## Adjustment of biaxial strain in the (110) plane to set the volume per atom of GaRu (CsCl type)

The biaxial strain in the (110) plane is sought at which GaRu (CsCl type) has a volume per atom of 13.087 Å³, with a tolerance of 0.030 Å³. Calculations with LDA in SIESTA decide the question. Runs can be performed at -1, 0, +1 and +2 %, and at no other setting.

A first calculation at 0 % returns 13.185 Å³.
The setting -1 % is chosen next, since the value so far is too high and stretching a crystal usually gives it more volume. The calculation at -1 % gives 13.034 Å³.
None of the available settings gives a result within the tolerance of the target value. The results for -1 % and 0 %, which are neighbours, enclose 13.087 Å³. The closer one belongs to -1 % and amounts to 13.034 Å³. Linear interpolation places the target at about -0.6 %.